CdSe (zinc blende): adjusting shear strain ε_xy to reach a given energy above the undeformed crystal

Target: an energy above the undeformed crystal of 1.7 meV/atom for CdSe (zinc blende), to within 0.1 meV/atom, by varying the shear strain ε_xy. Calculations were done with PBEsol in the unnamed plane-wave code. Only +0.86, +1.14, +1.43, +1.71 and +2 % can be used as settings for the runs.

The run at +2 % comes out at 3.2 meV/atom. At this stage the value is too high. Given that the energy rises as the crystal is deformed further, the next setting is +1.71 %, at 2.3 meV/atom. The result moved towards the target without reaching it. Going further, to +1.43 %, gives 1.6 meV/atom. Close enough to 1.7 meV/atom, so the search is complete.